## Selection of a crystal by minimum direct gap among crystals that contain potassium

This section searches 8 crystals that contain potassium for a minimum direct gap of 2.852 eV, within 0.060 eV. Calculations are done individually with Quantum ESPRESSO, using PBEsol.

Values of mean nearest-neighbour distance for each candidate, from earlier calculations, are listed below.

| candidate | structure | mean nearest-neighbour distance (Å) |
|---|---|---|
| K2AgSbCl6 | Fm-3m | 2.833 |
| KScTe2 | R-3m | 3.053 |
| KLiH2O2 | P-4m2 | 1.484 |
| KV2HO6 | R3 | 1.718 |
| KLiH2Se2 | P-4m2 | 2.010 |
| KNbO2 | P6_3/mmc | 2.255 |
| KMgP | P4/nmm | 2.872 |
| KNO3 | R3m | 1.563 |

Earlier results show that minimum direct gaps of crystals that contain potassium mostly fall as their mean nearest-neighbour distances rise. The choice of candidates follows this.

Starting with KV2HO6, the result is 2.250 eV. The result falls short of the target. The next candidate has a smaller mean nearest-neighbour distance: KLiH2O2 (1.484 Å), which gives 3.347 eV. The linear estimate is a mean nearest-neighbour distance of about 1.590 Å. Among the candidates not yet calculated, KNO3 is closest with 1.563 Å. It gives 3.015 eV. The search terminates here, after three runs, with no crystal found. The current results, read against the search rule, indicate a mean nearest-neighbour distance between 1.563 Å and 1.718 Å for the wanted crystal. No remaining candidate has a mean nearest-neighbour distance within these limits. The closest computed value was 3.015 eV, for KNO3.